### Sc5AlN6 (P2/m): the share of Sc replaced by In that gives a wanted lattice parameter c

Question: which share of Sc replaced by In gives Sc5AlN6 (P2/m) a lattice parameter c of 7.7962 Å, to within 0.0100 Å? Runs with VASP at the r2SCAN level settle it. Runs are available only at 0, 40, 60, 80 and 100 %.

The first run, at 60 %, gives 7.8354 Å. That is too high, and one run does not show which way to go, so a second run follows at 40 %. It gives 7.7990 Å. That is within tolerance, so no further run is needed. The search took two runs.